## Strain along [010] under uniaxial stress and the band gap of LiSiNO (Pca2_1)

At which strain along [010] under uniaxial stress does the band gap of LiSiNO (Pca2_1) reach 6.860 eV, within 0.010 eV? Calculations with HSE06@PBE in GPAW answer this. These calculations start from structures relaxed beforehand with PBE. The available settings are -3.6, -2.4, -1.2 and 0 %. No others can be used.

At -1.2 %, the first run yields 6.927 eV.

The result exceeds the target. We need a second point to find the direction. At -3.6 % we get 7.052 eV.

A straight line through the last two runs reaches the target at about +0.1 %. The nearest available setting is 0 %. It gives 6.855 eV.

This meets the target of 6.860 eV within the tolerance. The search ends after three runs.